Among 14 crystals of space group R3m, we looked for an elastic constant C13 of 60.15 GPa, within 4.00 GPa. The elastic constant C13 was computed with PET-OMat-S in UPET for one candidate at a time.

The table below lists the volume per atom of each candidate from earlier calculations.

| candidate | volume per atom (Å³) |
|---|---|
| Cd5Te2S3 | 30.010 |
| TiTaNb2Ni8 | 12.849 |
| In5Sb2As2P | 31.713 |
| TaNb2VN4 | 10.563 |
| Ga4InSb4As | 30.085 |
| VInAsN | 18.052 |
| AlB3As2N2 | 11.199 |
| CoNi2Pt2 | 13.046 |
| TaGeC2 | 13.385 |
| Mg5Te4S | 32.055 |
| BaSnS3 | 26.326 |
| ZnAlSbSe | 27.099 |
| Mg7Te5Se2 | 32.270 |
| Al2In2SbAs3 | 27.957 |

Among crystals of space group R3m, a larger volume per atom mostly goes with a lower elastic constant C13, according to earlier results. This trend guided the search.

We began with Mg7Te5Se2, which gives 23.46 GPa. The result falls short of the target. BaSnS3, with its smaller volume per atom of 26.326 Å³, gives 40.61 GPa. A straight line through the last two results points to a volume per atom near 19.554 Å³. The nearest candidate left is VInAsN (18.052 Å³), and it gives 17.43 GPa. VInAsN does not follow the rule of thumb, since its result lies further from the target. The volume per atom is not the only factor. To raise the result, we chose AlB3As2N2, whose volume per atom is smaller (11.199 Å³). This gives 57.98 GPa. This is the crystal that was sought.